Selecting from crystals of space group I-42m by elastic constant C12

Of 13 crystals of space group I-42m, the aim was to identify one with an elastic constant C12 of 59.6 GPa, to within 2.0 GPa. The elastic constant C12 was obtained with MACE-MPA-0 in MACE 0.3.16, candidate by candidate.

The table below lists the mean nearest-neighbour distance of the candidates, as obtained in earlier calculations.

```
candidate,mean nearest-neighbour distance (Å)
Mg2ZnHgTe4,2.754
Mg2ZnCdSe4,2.551
Mg2GaCuTe4,2.686
BeCdSn2As4,2.421
Al4GeSb2Te,2.569
In2CdGeP4,2.447
Li2HgSiSe4,2.418
ZnBeSi2As4,2.317
In2CdGeAs4,2.560
ZrNb2GeO8,1.948
Zr2HfTiSe8,2.599
In2CdGeSb4,2.751
In2CdGeBi4,2.850
```

For crystals of space group I-42m, a larger mean nearest-neighbour distance had mostly coincided with a lower elastic constant C12 in earlier results, so candidates were selected with this in mind. The search began with Mg2ZnCdSe4, which gave 39.6 GPa. Since the result was too low, the next candidate was chosen with a smaller mean nearest-neighbour distance. This was In2CdGeP4 (2.447 Å), which gave 57.2 GPa. From the last two results, a straight line suggested a mean nearest-neighbour distance of about 2.433 Å. Among those left, BeCdSn2As4 was nearest at 2.421 Å, and its result was 49.0 GPa. Contrary to the rule of thumb, BeCdSn2As4 moved the result away from the target. The mean nearest-neighbour distance evidently did not decide the outcome on its own, and the search went on. To bring the value up, the search moved to a smaller mean nearest-neighbour distance: ZnBeSi2As4, with 2.317 Å, gave 58.9 GPa. With this result the crystal being looked for had been found, after four runs.